The aim is a longitudinal speed of sound of 8.7 km/s for BP (zinc blende), within 0.2 km/s. The share of B replaced by Al required is searched for with PBEsol in VASP. Calculations are available for 0, 33.3, 66.7 and 100 % only.

The search is started at 0 %, which gives 11.4 km/s.

A value that is too high was obtained in the first run, which used the extreme setting. Only one side is therefore left, and 66.7 % is run next, giving 8.6 km/s.

The target of 8.7 km/s is met within the tolerance, and the search is stopped.